Search over biaxial strain in the (001) plane for a target mean nearest-neighbour distance of CdFeTe2 (P-4m2)

The aim was to find the biaxial strain in the (001) plane at which the mean nearest-neighbour distance of CdFeTe2 (P-4m2) reached 2.6905 Å, within 0.0010 Å. This was determined by calculations with PBE in VASP. The calculations were restricted to 0, +1, +2 and +3 %, and no other settings were available.

The first run, at 0 %, gave 2.6767 Å. The current value was too low, and because stretching a crystal usually moves its atoms apart, the search turned to the side this implied. At +2 % the result was 2.6907 Å.

This met the target of 2.6905 Å within the tolerance, and no further runs were made. Interpolation between the runs indicated that exactly 2.6905 Å would be reached at about +1.97 %.